The question addressed is at which biaxial strain in the (001) plane the maximum zone-centre phonon frequency without LO shift of TaAl3 (I4/mmm) comes to 376.0 cm⁻¹, within 2.0 cm⁻¹. It is answered with PBEsol calculations in the unnamed code. Calculations can be carried out at -1, 0, +1 and +2 % and at no other settings.

The initial calculation is performed at +1 % and yields 345.8 cm⁻¹. This is too low, and one run does not show which way to go, so a second run is made at +2 %. It gives 332.0 cm⁻¹. A straight-line estimate through the last two points gives about -1.2 %. The nearest available setting is -1 %, and it yields 374.8 cm⁻¹. This is within the tolerance, and the search ends after three runs.